The band gap of AlN (rock salt) should reach 2.74 eV within 0.02 eV. The thickness of a film with (110) faces is varied to find the point. Method: PBE0@PBE, program: GPAW. Relaxation of the structures preceded these runs and used PBEsol. The choice is limited to 5.7, 11.5, 17.2 and 22.9 Å. Runs at other settings are not possible.

At 11.5 Å, the first calculation gives 3.12 eV. This is too high. One run does not show which way to go, so a second run is made at 22.9 Å. It gives 3.20 eV. The value moved away from the target. 5.7 Å, on the other side, gives 2.75 eV. This lies within the tolerance. The search ends.